The target is a formation energy of -0.58 eV/atom for Zn2TeSe (P2), with a tolerance of 0.01 eV/atom. The setting varied is share of Te replaced by S. Each run is a PBEsol calculation in VASP. The choice of setting is limited to 0, 33.3, 66.7 and 100 %.

At 33.3 %, the first result is -0.43 eV/atom.

Too high. A single run cannot show the direction, so 0 % is tried next. It gives -0.38 eV/atom.

The last step went the wrong way. The next run is at 66.7 %, on the other side. It gives -0.50 eV/atom.

Not far enough yet. The next setting is 100 %, further in the same direction. It gives -0.58 eV/atom.

That is within the allowed distance from -0.58 eV/atom. The search is complete.